At which pressure does Mo (bcc) reach a volume per atom of 14.9 Å³, within 0.1 Å³? This is answered with MACE-MPA-0 calculations in MACE 0.3.16. Only the settings 0, 5, 10 and 20 GPa are available for calculation.

At 0 GPa, the first run yields 15.6 Å³.
The search has so far given a value that is too high. We used the fact that pressure lowers the volume per atom to choose the next setting. That setting is 10 GPa. The result is 15.2 Å³.
A linear estimate gives about 17.5 GPa. The nearest setting that can be used is 20 GPa. It gives 14.8 Å³.
This is within the tolerance. The search is complete.